To find the pressure that brings the band gap of BaTiSO2 (P4/mmm) to 0.44 eV (within 0.01 eV), a series of PBEsol calculations was run in FLEUR. Runs are available only at 0, 2.5, 5 and 7.5 GPa.

A first calculation at 0 GPa returns 0.54 eV.

Too high at the extreme setting means every candidate left lies on one side of it. The next run uses 2.5 GPa and returns 0.50 eV.

Not far enough yet. At 5 GPa, one step further, the result is 0.47 eV.

On a linear estimate the target lies at about 7.5 GPa. Running at the nearest available setting, 7.5 GPa, yields 0.44 eV.

Since this is within tolerance, the search ends after four runs.

For reference, the runs are tabulated here in the sequence in which they were carried out.

| pressure (GPa) | band gap (eV) |
|---|---|
| 0 | 0.54 |
| 2.5 | 0.50 |
| 5 | 0.47 |
| 7.5 | 0.44 |